This record addresses the following question: which of 13 crystals of space group P3m1 has an elastic constant C44 of 38.7 GPa, within 3.0 GPa? The elastic constant C44 is calculated for one candidate at a time with PBEsol in SIESTA 5.4.2. Each candidate's mean nearest-neighbour distance has already been calculated. The values are given in the table below.

| candidate | mean nearest-neighbour distance (Å) |
|---|---|
| Hg4TeS3 | 2.59 |
| Hg4SeS3 | 2.57 |
| B2PN | 1.69 |
| LaScO3 | 2.18 |
| Cd8Te4Se3S | 2.63 |
| HfSiC2 | 1.98 |
| MgMnO2 | 2.00 |
| Zn4TeS3 | 2.37 |
| AlB2As3 | 2.14 |
| MgZnO2 | 1.98 |
| Mn2TeSe | 2.59 |
| HgCdTe2 | 2.82 |
| MgSnPbS3 | 2.79 |

The choice of candidate is guided by earlier results for crystals of space group P3m1: where the mean nearest-neighbour distance is larger, the elastic constant C44 is mostly lower. The first calculation, for LaScO3, yields 72.8 GPa. The value is above the target. Next comes a crystal with a larger mean nearest-neighbour distance: Hg4SeS3, at 2.57 Å. Its result is 15.4 GPa. On a straight line through the last two points, the target corresponds to a mean nearest-neighbour distance of approximately 2.41 Å. The nearest remaining crystal, Zn4TeS3 (2.37 Å), gives 20.0 GPa. The search ended without a match. Taken together, the results so far and the search rule place the wanted crystal at a mean nearest-neighbour distance between 2.18 Å and 2.37 Å, but none of the untried candidates falls in that range. The closest result was that of Zn4TeS3, at 20.0 GPa.